At which biaxial strain in the (001) plane does the mean nearest-neighbour distance of InAgBi2 (Immm) reach 3.044 Å, within 0.002 Å? Calculations with PBE in CP2K 2026.2 can answer this. Runs were possible at a fixed set of settings only. These were -2, -1, 0, +1 and +2 %.

A first calculation at 0 % gives 3.022 Å. The current value is too low. Here the physics helps, since stretching a crystal usually moves its atoms apart. The next setting is therefore +1 %. It gives 3.032 Å. A straight line through the last two runs hits the target at about +2.2 %. The nearest available setting is +2 %. It gives 3.043 Å. The target is reached, and the search ends after three runs.